Search over strain along [010] under uniaxial stress for a set mean nearest-neighbour distance of Re3B (Cmcm)

The question is which strain along [010] under uniaxial stress brings the mean nearest-neighbour distance of Re3B (Cmcm) to 2.2565 Å, within 0.0010 Å. Calculations with PET-OMat-S in UPET 0.3.1 answer it. The set of possible settings is limited to 0, +1, +2 and +3 %.

At 0 %, the first result is 2.2491 Å.

The value so far is too low. It is known that stretching a crystal usually moves its atoms apart. This points to +1 %. The run there gave 2.2565 Å. This matches the target within the tolerance. The search ends here.